**Finding the isotropic strain that gives SnSe2 (CdI2 type) the wanted minimum direct gap**

For SnSe2 (CdI2 type), I look for the isotropic strain that brings the minimum direct gap to 0.49 eV, with a tolerance of 0.02 eV. Each run is a PBE+D3(BJ) calculation in the unnamed code. I can only run the calculation at the following settings: -2.5, -2, -1.5, -1, -0.5, 0, +0.5, +1, +1.5, +2, +2.5 and +3 %.

I start with a run at 0 % and obtain 0.82 eV.
The value is too high. With only one run I cannot tell in which direction to move, so I try +2 % next and obtain 0.60 eV.
A straight line through the last two runs reaches the target at about +3.00 %. The nearest setting available is +3 %, which gives 0.50 eV.
I have reached the target of 0.49 eV: +3 % gives 0.50 eV, and the search needed three runs.